## Matching a required formation energy among crystals of space group Cmc2_1

Which of 12 crystals of space group Cmc2_1 reaches a formation energy of -1.62 eV/atom, within 0.10 eV/atom? Candidates are calculated one after another with PBE in GPAW 26.7.0.

For each candidate, the volume per atom is available from earlier calculations. The values are as follows.

| candidate | volume per atom (Å³) |
|---|---|
| Al2GaAs3 | 23.71 |
| CaMgF4 | 12.99 |
| MgTi2O5 | 11.67 |
| Na2S3 | 21.91 |
| MgZnCdO3 | 13.56 |
| Al3AsP2 | 21.76 |
| Zn3Te2Se | 27.28 |
| Ge2N2O | 14.37 |
| SiSb2O5 | 14.11 |
| Ge3N2O3 | 11.23 |
| SiAs2O5 | 15.41 |
| K3BiS4 | 31.13 |

Earlier results for crystals of space group Cmc2_1 show that those with a larger volume per atom mostly have a higher formation energy. This guides the choice of the next candidate.

1. The first candidate is Zn3Te2Se, with a formation energy of -0.53 eV/atom.
2. To bring the value down, Al3AsP2 (volume per atom 21.76 Å³, so smaller) is tried: -0.58 eV/atom.
3. The value is too high. SiAs2O5, whose volume per atom is smaller at 15.41 Å³, gives -1.65 eV/atom.

That meets the target within the tolerance. This crystal is the one sought, and the search ends here.